Task: find the share of Al replaced by In at which the mean nearest-neighbour distance of GaAlN2 (P3m1) reaches 1.95 Å, within 0.01 Å. Each trial is a SevenNet-l3i5 calculation in SevenNet. The settings that can be run are 0, 33.3, 66.7 and 100 %, and nothing in between.

At 0 %, the first run gives 1.92 Å.

Since the starting setting was an extreme one and its result came out too low, the search can only move in one direction. Trying 66.7 % gives 1.97 Å.

Next, a linear estimate from the last two runs gives about 40 %, so the run is made at 33.3 %. It gives 1.95 Å.

The target of 1.95 Å is now met within the tolerance, and the search is complete.